I wanted to find the pressure at which CdSe (zinc blende) had a lattice thermal conductivity at 300 K of 3.77 W/(m K), to within 0.40 W/(m K), and ran PBEsol calculations in VASP 6.6.1 to find it. Only the settings 0, 1.5, 3 and 4.5 GPa were available for runs, so I could not check anything in between.

My first run was at 1.5 GPa. It gave 7.15 W/(m K). The value was above the target, but a single run gave no direction, so I tried 0 GPa as well. That gave 8.88 W/(m K).

A straight line through the last two runs reached the target at about 4.4 GPa. The nearest available setting was 4.5 GPa, which gave 2.94 W/(m K). Between 1.5 GPa and 4.5 GPa the result crossed the target, so I picked 3 GPa in that range. The result was 4.92 W/(m K). The target of 3.77 W/(m K) could not be reached with the available settings. It sat between the results for the adjacent settings 3 GPa and 4.5 GPa, neither of which was within the tolerance. 4.5 GPa was the closer one, at 2.94 W/(m K), and linear interpolation suggested about 3.9 GPa.